**Finding the biaxial strain in the (0001) plane that gives Ge2PbTe3 (P-3m1) a chosen volume per atom**

The question here is which biaxial strain in the (0001) plane brings the volume per atom of Ge2PbTe3 (P-3m1) to 28.112 Å³, with a tolerance of 0.020 Å³. The runs were done with PBEsol in VASP. We can run the calculations at -0.5, 0, +0.5 and +1 %, and at no other settings.

Our first run is at 0 %. It yields 28.278 Å³. The current result is too high. We know that stretching a crystal usually gives it more volume, so we move to -0.5 %, and the value there is 28.122 Å³. That is within the tolerance, which ends the search after two runs.